Search over biaxial strain in the (0001) plane for the mean nearest-neighbour distance of Cs2O (R-3m)

Cs2O (R-3m): the biaxial strain in the (0001) plane that gives a mean nearest-neighbour distance of 2.869 Å within 0.002 Å is sought. Each run uses PBE in VASP 6.6.1. Only -3, -2, -1 and 0 % are open for calculation.

First run at 0 % gives 2.893 Å. As stretching a crystal usually moves its atoms apart, a value that is too high calls for a step toward -1 %. That run gives 2.881 Å. Drawing a line through the last two results gives about -2.0 %. At -2 % the result is 2.868 Å. This is within tolerance of the target, so the search ends.